### Crystals of space group P-4m2 screened for a given effective hole mass

Calculations with PBEsol in ABINIT were run one candidate at a time to find which of 14 crystals of space group P-4m2 had an effective hole mass of 0.25 mₑ, within 0.06 mₑ. We started from the minimum direct gap of the candidates, which earlier calculations had already provided, as given below.

| candidate | minimum direct gap (eV) |
|---|---|
| Cs2Pb2Br3Cl3 | 1.61 |
| ScNbO4 | 2.20 |
| GaBN2 | 3.49 |
| Al2Ga3InP6 | 1.33 |
| Al3InSb2As2 | 0.83 |
| LaNbO4 | 2.05 |
| Al2SbAs | 0.62 |
| Ga2AsP | 1.03 |
| InAlSb2 | 0.48 |
| YTaO4 | 2.88 |
| CsLiSnN2 | 0.79 |
| MgHgS2 | 1.07 |
| NbInO4 | 2.35 |
| InBN2 | 0.80 |

Previous results for crystals of space group P-4m2 pointed to a larger effective hole mass in those with a larger minimum direct gap, and this served as the guide for the search. The calculation for the first candidate, LaNbO4, gave 7.24 mₑ. Because the last result was too high, InAlSb2, with a smaller minimum direct gap of 0.48 eV, was calculated next and gave 0.08 mₑ. From the last two results, a linear estimate pointed to a minimum direct gap of about 0.52 eV. Among the remaining candidates, Al2SbAs was closest, with 0.62 eV, and its result was 0.18 mₑ. Since the value was too low, the next candidate had a larger minimum direct gap. This was InBN2, with a minimum direct gap of 0.80 eV, and it gave 0.30 mₑ. That result matched 0.25 mₑ within the tolerance, so the search stopped after four runs.